## Search among crystals of space group P3m1 that contain sulfur for a target formation energy

A formation energy of -0.505 eV/atom, to within 0.020 eV/atom, is the aim of a search among 10 crystals of space group P3m1 that contain sulfur. Candidates are calculated one at a time with WC in Quantum ESPRESSO.

Each candidate is listed below with its mean atomic mass, known in advance.

```
candidate	mean atomic mass (u)
MgPbSeS	86
Cd6TeSe3S2	92
Cd3TeS2	88
MgCdSeS	62
Zn3TeS2	65
Zn6TeSe3S2	68
MgCdHgS3	72
MgZnSeS	50
Hg3TeS2	132
MgZnHgS3	64
```

It is known from earlier results for crystals of space group P3m1 that contain sulfur that the formation energy is mostly higher when the mean atomic mass is higher. The search is directed accordingly.

1. The search starts with Hg3TeS2, giving -0.132 eV/atom.
2. As the value is too high, Cd3TeS2 is calculated next, its mean atomic mass being lower at 88 u. The result is -0.505 eV/atom.

With -0.505 eV/atom, Cd3TeS2 lies within the tolerance, and the search is completed after two runs.